Among 11 crystals of space group P4_2/nmc, we look for one with a minimum direct gap of 3.2 eV within 0.2 eV. PBE0@PBE calculations in GPAW handle one candidate after the other. We take the crystal structures from relaxations carried out with PBEsol.

Below, we list the mean atomic mass that is already known for each candidate.

```
candidate,mean atomic mass (u)
ZrO2,41.1
LiClO4,17.7
RbClO4,30.8
Zn3P2,51.6
Pb2OF2,93.7
Sn2OF2,58.3
KClO4,23.1
CsClO4,38.7
SnO2,50.2
Ge2OF2,39.9
HfO2,70.2
```

Among crystals of space group P4_2/nmc, a higher mean atomic mass mostly goes with a smaller minimum direct gap, according to earlier results. The search uses this to pick candidates.

The search begins with Zn3P2, which gives 1.7 eV.

The result falls short of the target. We pick CsClO4, with a lower mean atomic mass of 38.7 u, and obtain 8.5 eV.

A straight line through the last two results puts the target at a mean atomic mass of about 48.8 u. Among the remaining candidates, SnO2 comes nearest (50.2 u), and it gives 3.3 eV.

This is the crystal the search looks for, so the search stops.